Which of 11 crystals that contain silicon has a minimum direct gap of 1.1 eV, to within 0.1 eV? Candidates are calculated one after another with revPBE in FLEUR. Relaxation of the crystal structures had been carried out beforehand with PBEsol. The values of the mean atomic mass, known beforehand for all candidates, are given in the table below.

| candidate | structure | mean atomic mass (u) |
|---|---|---|
| Si3Ge5Sn2 | I-4m2 | 68 |
| Zn2SiO4 | spinel | 32 |
| SiGe | Cm | 50 |
| SiGe | P3m1 | 50 |
| SiC | P6_3mc | 20 |
| SiC3 | P-4m2 | 16 |
| SrAlSiH | P3m1 | 36 |
| SiGeO4 | P2_1/c | 27 |
| Si3GeO8 | C2/m | 24 |
| TiSiC2 | P3m1 | 25 |
| TiSiC2 | P-4m2 | 25 |

In earlier results for crystals that contain silicon, those with a higher mean atomic mass have, for the most part, a smaller minimum direct gap. The selection of candidates takes this into account. The search begins with SiC3, for which the calculated minimum direct gap is 1.8 eV. That is too high, so the next candidate has a higher mean atomic mass: Si3GeO8, at 24 u. It gives 4.0 eV. Contrary to expectation, Si3GeO8 gives a value further from the target. The mean atomic mass is evidently not the only factor, and the search proceeds. With the value too high, SiGe (Cm) is chosen next for its higher mean atomic mass of 50 u. The calculation returns 1.0 eV. The deviation from the target is within the tolerance, which identifies this crystal as the one sought.